Our task is to find the strain along [001] under uniaxial stress for which the minimum direct gap of C (diamond) comes to 5.21 eV, allowing a deviation of 0.03 eV. The calculations are done with PBE in FLEUR. The calculations can only be run at the following settings: -3, -2, -1 and 0 %.

A first run at 0 % returns 5.59 eV. With the starting setting at one extreme and its result too high, the remaining options all lay in one direction. Following that direction, -2 % was run next and gave 5.23 eV. This meets the target within the tolerance, and the search stops here. All together, two runs were made.